Which of the crystals that contain mercury has the wanted volume per atom

The task is to find which of 13 crystals that contain mercury has a volume per atom of 28.4 Å³, within 0.6 Å³. We calculate the volume per atom for one candidate at a time with PBEsol+D3 in SIESTA. The table below lists the mean atomic mass of each candidate, which is already known.

<table>
<tr><th>candidate</th><th>mean atomic mass (u)</th></tr>
<tr><td>ZnHgTeSe (Pmm2)</td><td>118.1</td></tr>
<tr><td>Hg2SeS (P3m1)</td><td>128.1</td></tr>
<tr><td>Hg4TeSe3 (P-43m)</td><td>145.9</td></tr>
<tr><td>Cd2HgSe2S (I-4m2)</td><td>102.6</td></tr>
<tr><td>Zn2HgTe2Se (I-4m2)</td><td>110.9</td></tr>
<tr><td>AlIn3Hg2Te8 (C2)</td><td>128.1</td></tr>
<tr><td>KHgF3 (cubic perovskite)</td><td>59.3</td></tr>
<tr><td>Al2HgTe4 (I-4)</td><td>109.3</td></tr>
<tr><td>CdHg2S3 (Cm)</td><td>101.6</td></tr>
<tr><td>Cu2HgSiSe4 (I-42m)</td><td>84.0</td></tr>
<tr><td>Na2HgO2 (I4/mmm)</td><td>55.7</td></tr>
<tr><td>Cu2HgSiSe2S2 (Fmm2)</td><td>72.2</td></tr>
<tr><td>Al3InHg2Te8 (C2)</td><td>115.6</td></tr>
</table>

Earlier results for crystals that contain mercury show that those with a higher mean atomic mass mostly have a larger volume per atom. We use this to guide the choice.

We start with CdHg2S3, which gives 24.6 Å³. To bring the result up, we choose ZnHgTeSe, whose mean atomic mass of 118.1 u is higher. Its result is 28.3 Å³. Its value is close enough to 28.4 Å³, which makes it the crystal we wanted. The search took two runs.